At what biaxial strain in its plane does BiSbTe3 (single layer) reach a mean nearest-neighbour distance of 3.01 Å, within 0.01 Å? I addressed this with a series of PBEsol calculations in VASP 6.6.1. Calculations can be carried out only at the following settings: -3, -1.5, 0, +1.5 and +3 %.

I started the search at 0 %, which gave 3.04 Å.
Given that stretching a crystal usually moves its atoms apart, and that the value so far was too high, the appropriate next setting was -3 %. At this setting I found 3.01 Å.
This is close enough to 3.01 Å to fall within the tolerance, so no further runs were needed.